**Which of the crystals of the CsCl type has the density we are after?**

This example shows how to search 15 crystals of the CsCl type for a density of 6.57 g/cm³, to within 0.40 g/cm³, by calculating the density of one candidate at a time with PBEsol+D3(BJ) in VASP.

The following table gives the mean atomic mass of each candidate. These values are already known.

| candidate | mean atomic mass (u) |
|---|---|
| LiF | 13 |
| AlNi | 43 |
| AlPt | 111 |
| NaCl | 29 |
| ClO | 26 |
| BiS | 121 |
| ScCd | 79 |
| TiCo | 53 |
| PbSe | 143 |
| TaN | 97 |
| PbTe | 167 |
| KI | 83 |
| ZnCu | 64 |
| PbS | 120 |
| AlRu | 64 |

A helpful pattern from earlier results on crystals of the CsCl type is that a higher mean atomic mass usually comes with a higher density. We follow it when choosing.

We begin with AlPt, which gives a density of 13.26 g/cm³. Too high. Following the rule of thumb, we move to a lower mean atomic mass and try NaCl (29 u), which gives 2.52 g/cm³. That is too low, so we pick a crystal with a higher mean atomic mass: ScCd, whose mean atomic mass is 79 u. It gives 6.45 g/cm³. This is close enough, so this crystal is our answer after three runs.